## Biaxial strain in the (10-10) plane needed for a chosen volume per atom in MnGaRu2 (Heusler)

The aim here is to find the biaxial strain in the (10-10) plane at which MnGaRu2 (Heusler) has a volume per atom of 13.37 Å³, to within 0.03 Å³. The runs were done with r2SCAN in the unnamed plane-wave code. Bear in mind that we can only look at -1.5, -0.75, 0, +0.75 and +1.5 %, since those are the settings for which runs can be done here.

A first calculation at 0 % yields 13.22 Å³.

The value so far is too low. Since stretching a crystal usually gives it more volume, the next setting to try is +0.75 %, which gives 13.36 Å³.

That is close enough to the target of 13.37 Å³, and the search ends.